We looked for the share of Ti replaced by Zr that brings the volume per atom of SrTiO3 (cubic perovskite) to 13.2 Å³ (tolerance 0.1 Å³), calculating with PBE in VASP. The settings open to us are limited to 0, 25, 50, 75 and 100 %.

We started at 25 %, which gives 12.8 Å³. That is too low, and one run does not show which way to go, so we tried 75 % next, which gives 14.0 Å³.

The last two points, joined by a straight line, meet the target at about 42 %. We used 50 %, the nearest setting, which gives 13.4 Å³. No setting meets the tolerance. The target of 13.2 Å³ lies between the results for the neighbouring settings 25 % and 50 %, but neither is close enough. The closer is 50 %, at 13.4 Å³. A straight line between the two results reaches the target at about 42 %.